## Finding the pressure at which Ba2FePbO6 (Fm-3m) reaches a given density

The task is to determine at which pressure the density of Ba2FePbO6 (Fm-3m) comes to 8.00 g/cm³ within 0.03 g/cm³. Each run is an r2SCAN calculation in VASP. Only the settings 0, 3, 6, 9 and 12 GPa are open to calculation, so the search proceeds over this list alone.

Our first run is made at 6 GPa, and it gives 7.87 g/cm³. At this stage the value is too low. It is known that pressure raises the density, and so the setting 12 GPa should bring the value closer to the target. The run gives 8.13 g/cm³. The straight line through the two latest runs meets the target at about 9.0 GPa. Taking the nearest available setting, 9 GPa, we find 8.01 g/cm³. This is within the tolerance of the target, so the search ends here.

All of the runs described above appear in the following table, kept in their original order.

```
pressure (GPa)  density (g/cm³)
6                          7.87
12                         8.13
9                          8.01
```